# Control of band gap in LiScS2 (P3m1) by biaxial strain in the (0001) plane

The objective is a band gap of 0.858 eV for LiScS2 (P3m1), to within 0.020 eV, by adjusting the biaxial strain in the (0001) plane. Each run is a PBE+D3(BJ) calculation in GPAW. Calculations are available only at the following settings: -1, 0, +1 and +2 %.

A first calculation at −1 % yields 0.549 eV. The first run, at the extreme setting, fell short of the target. The search is thus confined to one side, and the next run, at 0 %, gives 0.706 eV. From a straight line through the previous two points, the target should be reached at roughly +1.0 %. The next run, at +1 %, gives 0.863 eV. The result agrees with the target of 0.858 eV within the tolerance, so no further runs are needed.